### Locating the share of Mg replaced by Zn at which MgO (rock salt) attains a target density

At which share of Mg replaced by Zn does MgO (rock salt) attain a density of 6.609 g/cm³ (tolerance 0.200 g/cm³)? This is addressed with PW91 calculations performed in GPAW. Calculations are available only at the following settings: 0, 25, 50, 75 and 100 %.

An initial run at 0 % gives 3.493 g/cm³. With the first result, obtained at the end of the range, lying below the target, the remaining candidates all lie on one side. 50 % follows and yields 5.131 g/cm³. The linear estimate is 95 %. The nearest setting, 100 %, is calculated next and gives 6.712 g/cm³. This lies within the tolerance, and the search ends.

All runs described above are listed below in the order performed.

```
share replaced (%)  density (g/cm³)
0                             3.493
50                            5.131
100                           6.712
```